**Worked example: the biaxial strain in the (0001) plane at which Si4SnC5 (P3m1) reaches a given minimum direct gap**

For Si4SnC5 (P3m1) we seek the biaxial strain in the (0001) plane that brings its minimum direct gap to 3.444 eV, allowing a tolerance of 0.004 eV. The calculations are run with HSE06@PBE in GPAW. It should be borne in mind that the atomic positions and cell shapes come from a prior relaxation with PBEsol. The settings at which a run can be made are -0.75, 0, +0.75 and +1.5 %, and none besides.

At -0.75 % the calculation gives 3.378 eV. With the first run made at a limit of the range and its value too low, settings on only one side are left for consideration. +0.75 % is selected next. The result is 3.444 eV. This lies within the tolerance, so we are finished after two runs.